# NaCl (rock salt): density against pressure

For NaCl (rock salt), the pressure is adjusted until the calculated density lies within 0.01 g/cm³ of 2.48 g/cm³. All runs use SCAN in GPAW. Calculations are available only at the following settings: 0, 1, 2, 3 and 4 GPa.

Starting at 2 GPa, the result is 2.37 g/cm³. The current result is too low, and pressure raises the density. The search therefore moves to 4 GPa. Result: 2.48 g/cm³. The tolerance is met, and no further runs are needed. The search took two runs.